**Search among films that contain tungsten for a target surface energy**

Here, 14 films that contain tungsten are candidates, and the task is to find one whose surface energy is 2.788 J/m², within 0.080 J/m². Surface energy is calculated for each in turn with PBEsol in Quantum ESPRESSO 7.5. The table below lists the mean nearest-neighbour distance of each candidate, taken from earlier calculations.

```
candidate	crystal structure	film	mean nearest-neighbour distance (Å)
NiW(101)	P4/mmm	10.8 Å	2.5786
WMoSi4(110)	Cmme	5.9 Å	2.4235
W3Mo2(010)	Fmmm	4.5 Å	2.5685
HfWN2(11-20)	P-6m2	8.8 Å	2.1122
HfWO4(010)	Pmmm	3.4 Å	1.9858
WMoSi2Ge2(100)	C2/m	16.0 Å	2.6007
TaNbW2Mo2(010)	Amm2	4.5 Å	2.5992
W2Mo5(001)	C2/m	10.3 Å	2.6086
Ta3WN4(100)	Imm2	5.8 Å	2.0880
NbW(010)	Cmme	4.5 Å	2.6532
WSiC2(11-20)	P3m1	9.3 Å	1.8941
TaWMo(010)	Fmm2	4.5 Å	2.5989
IrWO4(100)	P-42_1m	6.9 Å	1.8946
TiW(100)	Cmmm	6.3 Å	2.6184
```

In earlier results for films that contain tungsten, crystals with a larger mean nearest-neighbour distance mostly show a higher surface energy, and the candidates are chosen accordingly. First, TaNbW2Mo2(010) is calculated, giving 3.048 J/m². Too high. Next comes WMoSi4(110), whose mean nearest-neighbour distance is smaller at 2.4235 Å, and it gives 2.750 J/m². This is within the tolerance of the target, so this crystal is the one sought.